**Which of the crystals of space group R3 has the desired lattice parameter a**

Among 16 crystals of space group R3, the task is to identify a crystal whose lattice parameter a equals 5.6956 Å within 0.0200 Å. Each candidate in turn is calculated with BLYP in SIESTA. For all candidates the mean atomic mass is available in advance, as shown below.

| candidate | mean atomic mass (u) |
|---|---|
| LiNb2AgO6 | 39.7 |
| CrFe3O6 | 31.6 |
| LaGa2BiO6 | 58.3 |
| Hf2AlCuO6 | 54.4 |
| Mn3CrO6 | 31.3 |
| NaLiNb2O6 | 31.2 |
| Sc3BiO6 | 44.0 |
| Mn2NiSnO6 | 38.3 |
| Mn2FeSnO6 | 38.0 |
| KLiNb2O6 | 32.8 |
| HfTiAlCuO6 | 41.3 |
| ScGa2BiO6 | 48.9 |
| Ti2AlCuO6 | 28.2 |
| KNaTaNbO6 | 43.2 |
| Al3BiO6 | 38.6 |
| Na2TaNbO6 | 41.6 |

Earlier results suggest a useful rule for crystals of space group R3: where the mean atomic mass is higher, the lattice parameter a is mostly larger as well. The search followed this rule in choosing candidates. As a starting point, CrFe3O6 is calculated, giving a lattice parameter a of 5.0741 Å. As this is below the target, the next candidate is Hf2AlCuO6, whose mean atomic mass of 54.4 u is higher. Its calculation yields 5.3778 Å. This is too low, so a crystal with a higher mean atomic mass is tried next: LaGa2BiO6, whose mean atomic mass is 58.3 u. It gives 5.6990 Å. This value meets the target within the tolerance, so this crystal is the one being looked for.